**How to search crystals of space group P-4m2 for a target Fermi velocity**

Here we search among 12 crystals of space group P-4m2 for a Fermi velocity of 4.272 ×10⁵ m/s. A result within 0.100 ×10⁵ m/s counts as a match. We calculate the candidates one after another with LDA in CP2K 2026.2.

Here are the candidates together with their mean nearest-neighbour distances, taken from earlier calculations.

```
candidate  mean nearest-neighbour distance (Å)
Ni2NF                                    1.847
CrCuTe2                                  2.546
MnFeTe2                                  2.546
MoSiC2                                   1.919
Si2GeC                                   2.046
Ga2SbN                                   2.213
In2SbN                                   2.362
Ni2NCl                                   1.934
Ni2BrN                                   1.970
AlSbP2                                   2.431
GaSbN2                                   2.042
GaBiN2                                   2.073
```

Earlier results for crystals of space group P-4m2 show that those with a larger mean nearest-neighbour distance mostly have a higher Fermi velocity as well. We can use this to guide our choice among the candidates. We begin the search with In2SbN. The result is 5.248 ×10⁵ m/s. To bring the value down, a crystal with a smaller mean nearest-neighbour distance is needed. Ga2SbN, with a mean nearest-neighbour distance of 2.213 Å, gives 6.486 ×10⁵ m/s. The result for Ga2SbN moved away from the target, against the rule of thumb. So the mean nearest-neighbour distance is not all that matters here. We continue the search. Since the value exceeds the target, the next candidate should have a smaller mean nearest-neighbour distance. The calculation for Ni2NF, whose mean nearest-neighbour distance is 1.847 Å, gives 1.740 ×10⁵ m/s. Joining the last two results with a straight line points to a mean nearest-neighbour distance near 2.042 Å. We choose GaSbN2, whose mean nearest-neighbour distance of 2.042 Å is closest, and get 4.246 ×10⁵ m/s. This falls within the tolerance, so the search is complete after four runs, and this crystal is our answer.